This section determines the pressure at which the volume per atom of TiTaSi2 (Pm) equals 14.90 Å³ to within 0.03 Å³, using r2SCAN calculations in VASP. The available runs are restricted to 0, 2.5, 5 and 7.5 GPa, and no intermediate settings can be computed.

The first run, at 0 GPa, gives 15.14 Å³.
The current value is too high. It is known that pressure lowers the volume per atom. The search therefore moves to 5 GPa, which yields 14.68 Å³.
A linear estimate from the last two runs gives about 2.6 GPa. Since 2.5 GPa is the nearest available setting, it is used next, yielding 14.89 Å³.
This value meets the target of 14.90 Å³ within the tolerance, and no further run is needed.

A complete record of the runs described above, in the order in which they were made, is given in the following table.

```
pressure (GPa)  volume per atom (Å³)
0                              15.14
5                              14.68
2.5                            14.89
```